Target: maximum zone-centre phonon frequency without LO shift of 629.33 cm⁻¹, tolerance 20.00 cm⁻¹. Candidates: 12 crystals of space group P4/mmm. Method: PBE. Program: GPAW. Calculations are made one candidate at a time. Earlier calculations give the following values of bulk modulus for the candidates.

```
candidate,bulk modulus (GPa)
NaAgCl2,33.0
Hf2TaNbC4,277.5
AlGaBi2,42.6
Ta3NbC4,320.9
PdIr,256.0
AlCu,108.9
Ba2ZrSnO6,144.6
Li2BrCl,29.4
CuSnPF,66.8
ZrTiN2,258.1
HfTaC2,282.6
CuIr,226.8
```

The choice is guided by earlier results for crystals of space group P4/mmm: in these, the maximum zone-centre phonon frequency without LO shift is mostly higher where the bulk modulus is higher.

Run 1, Li2BrCl: 251.93 cm⁻¹.

The value is too low. CuIr, with its higher bulk modulus of 226.8 GPa, is calculated next and yields 237.03 cm⁻¹.

The result for CuIr moved away from the target, contrary to the rule of thumb. Bulk modulus therefore does not determine the outcome alone. The search continues. Since the value falls short of the target, the search moves to a higher bulk modulus. Ta3NbC4, at 320.9 GPa, gives 637.02 cm⁻¹.

This is the crystal that was looked for. No further candidates are examined.